Here we search 13 crystals of space group Cm that contain tin for a minimum optical phonon frequency of 93 cm⁻¹, allowing 4 cm⁻¹ either way. Every calculation is a PET-OMAD-S run in UPET 0.3.1, made for one candidate before moving on. For each candidate the bulk modulus has been calculated before, and the values are listed in the table.

| candidate | bulk modulus (GPa) |
|---|---|
| Hf2Sn2TeS7 | 38.4 |
| Ge3SnS4 | 32.8 |
| Cu2HgSnSeS3 | 67.7 |
| Ge11Sn3 | 56.2 |
| SiGe3Sn2N8 | 210.2 |
| Si6Ge5Sn | 71.9 |
| Si3Ge2Sn3C4 | 117.3 |
| Si4SnC5 | 193.3 |
| W2GeSn3 | 148.4 |
| Si6SnC3 | 124.6 |
| Si4GeSn | 72.5 |
| SiSnPb | 43.5 |
| Pt2Sn2SeS7 | 41.5 |

Among crystals of space group Cm that contain tin, a higher bulk modulus has mostly gone with a higher minimum optical phonon frequency in earlier results, and this guides which candidate to try. The first candidate is Ge11Sn3, whose minimum optical phonon frequency comes out at 45 cm⁻¹. The result is below the target. The next candidate should have a higher bulk modulus, and Si6SnC3, at 124.6 GPa, gives 90 cm⁻¹. So this is the crystal we were seeking, and no further candidates need be examined.